Calculations with PBEsol in VASP were used to find the strain along [1-100] under uniaxial stress that brings the volume per atom of YAlO3 (R32) to 11.396 Å³ within 0.006 Å³. The computed settings are restricted to -1.2, 0, +1.2 and +2.4 %.

A first run was made at 0 %. It gives 11.312 Å³. The value obtained so far is too low, and stretching a crystal usually gives it more volume. The search therefore moved to +2.4 %, where the result is 11.395 Å³. This is within the tolerance, and the search ends after two runs.